This page records a search among 8 crystals of space group Pmn2_1 that contain phosphorus for a minimum direct gap of 1.720 eV (tolerance 0.050 eV). Calculations were done one by one with r2SCAN in GPAW 26.7.0. The candidates, with their known mean atomic mass:

| candidate | mean atomic mass (u) |
|---|---|
| Cu3PSe4 | 67.19 |
| Ga2AsP | 61.34 |
| In2AsP | 83.88 |
| B2PN | 16.65 |
| Ag3PS4 | 60.35 |
| Al2AsP | 39.96 |
| Ag3PSe4 | 83.81 |
| AlInAsP | 61.92 |

Among crystals of space group Pmn2_1 that contain phosphorus, a higher mean atomic mass has mostly gone with a smaller minimum direct gap in earlier results, so I let that guide which candidate to try.

1. The first candidate is Ag3PS4, and its minimum direct gap comes out as 1.565 eV.
2. Below the target, so I went to a lower mean atomic mass. Al2AsP (39.96 u) gives 1.753 eV.

With 1.753 eV, Al2AsP reaches the target of 1.720 eV. I needed two runs.